### Search over biaxial strain in the (001) plane for a wanted mean nearest-neighbour distance of LuAl2 (cubic Laves)

It was to be found at which biaxial strain in the (001) plane the mean nearest-neighbour distance of LuAl2 (cubic Laves) comes to 2.8657 Å, within 0.0010 Å. For this, calculations were run with PET-MAD-S 1.6 in UPET. No runs can be made at settings other than -0.75, 0, +0.75 and +1.5 %.

A first run was made at +0.75 % and gave 2.8891 Å.

It is known that stretching a crystal usually moves its atoms apart. With the current value too high, the search was therefore moved to 0 %, where 2.8861 Å was found.

The direction was right but the step too short, so the search went on to -0.75 %, which gave 2.8654 Å.

This lies within the tolerance, and the search was stopped after three runs.

From interpolation between the runs, about -0.739 % would be needed for exactly 2.8657 Å.